**Searching crystals that contain sulfur for a given density**

We have 12 crystals that contain sulfur and want the one whose density is 7.654 g/cm³, give or take 0.100 g/cm³. Using SevenNet-0 in SevenNet, we compute the density candidate by candidate.

The mean atomic mass is already known for every candidate, as listed below.

| candidate | mean atomic mass (u) |
|---|---|
| Ba3Zr2S7 (I4/mmm) | 68.24 |
| SnSeS (I2_12_12_1) | 76.58 |
| Mn3TeS2 (P3m1) | 59.42 |
| Pb2SeS (Pmm2) | 131.36 |
| ZnCd2TeSeS (Pmn2_1) | 88.14 |
| Cd5Te4S (R3m) | 110.45 |
| LuVS4 (I4_1/amd) | 59.03 |
| CdPb2SeS2 (P-3m1) | 111.65 |
| Zn2CdS3 (Cmc2_1) | 56.56 |
| Pb4SeS3 (Pmmm) | 125.49 |
| Pb2TeS (C2/m) | 143.51 |
| InCu2BS4 (I-4) | 47.62 |

Among crystals that contain sulfur, a higher mean atomic mass mostly goes with a higher density, according to earlier results. That helps us pick the next candidate.

1. Our first calculation, for InCu2BS4, gives 4.485 g/cm³.
2. That is too low, so next we take a crystal with a higher mean atomic mass: Cd5Te4S, whose mean atomic mass is 110.45 u. It gives 5.340 g/cm³.
3. Since the result is below the target, we pick Pb2TeS, with a higher mean atomic mass of 143.51 u. Result: 7.631 g/cm³.

This is the crystal we were looking for, found after three runs.